### Search over strain along [111] under uniaxial stress for a target volume per atom of KNbO3 (cubic perovskite)

For KNbO3 (cubic perovskite), the strain along [111] under uniaxial stress is varied until the volume per atom comes to 12.95 Å³, within 0.01 Å³. The calculations use PBE in GPAW. The choice of setting is restricted to -2.4, -1.6, -0.8 and 0 %.

Starting at 0 % gives 12.98 Å³. Because stretching a crystal usually gives it more volume, a value that is too high calls for a move toward -1.6 %. That run gives 12.89 Å³. A straight line through the last two runs reaches the target at about -0.53 %. The nearest available setting is -0.8 %, which gives 12.93 Å³. No setting meets the tolerance. -0.8 % and 0 % are neighbours and bracket the target of 12.95 Å³, but neither result is close enough. The closest is -0.8 %, with 12.93 Å³. Linear interpolation between the two reaches 12.95 Å³ at about -0.48 %.